### A target band gap among crystals that contain gallium

Calculations with PBEsol in Quantum ESPRESSO are run on one candidate at a time to find which of 13 crystals that contain gallium has a band gap of 2.9 eV, within 0.1 eV.

Values of the volume per atom for all candidates, taken from earlier calculations, appear in the following table.

\begin{tabular}{lrr}
\hline
candidate & structure & volume per atom (Å³) \\
\hline
Ga5InP6 & P3m1 & 20.91 \\
NaGaO2 & Pna2\_1 & 13.25 \\
GaIn3AsP3 & Amm2 & 24.64 \\
Sc2GaN3 & Cmc2\_1 & 12.42 \\
AlGa2InSb4 & P3m1 & 30.11 \\
AlGaB2N4 & Amm2 & 8.21 \\
GaCu2BS4 & I-4 & 15.90 \\
LaMgGa & P-6m2 & 24.77 \\
ScGa3 & Cu3Au type & 16.55 \\
Al4GaIn3O12 & R3 & 9.94 \\
AlGa3In2Sb6 & P3m1 & 30.62 \\
ScGaN2 & P-6m2 & 12.09 \\
GaInC3N6 & R3c & 12.70 \\
\hline
\end{tabular}

Earlier results for crystals that contain gallium show that those with a larger volume per atom mostly have a smaller band gap, and this guided the choice of candidates.

For AlGa2InSb4, the first crystal tried, the result is 0.0 eV. Being below the target, this calls for a smaller volume per atom. The next candidate is therefore ScGaN2, whose volume per atom of 12.09 Å³ leads to 0.4 eV. To bring the value up, the search turns to AlGaB2N4, which has a smaller volume per atom of 8.21 Å³. Its result is 3.0 eV. This crystal is the one that was looked for, and the search stopped here.